### Tuning the lattice parameter b of Co2CuBiO4 (C2/m): a search over pressure

Runs with PBEsol in VASP 6.6.1 are used to determine the pressure at which Co2CuBiO4 (C2/m) has a lattice parameter b of 2.84 Å, within 0.01 Å. Results can only be obtained for 0, 5, 10, 15 and 20 GPa.

At 5 GPa, the first calculation gives 2.91 Å. At this stage the result is too high. It is known that pressure usually shortens the lattice parameters, so the search moved to 10 GPa, which gave 2.89 Å. On a linear estimate from the two latest runs, the target lies near 22.5 GPa. The nearest setting is 20 GPa, giving 2.85 Å. This meets the target within the tolerance, so the search is complete after three runs.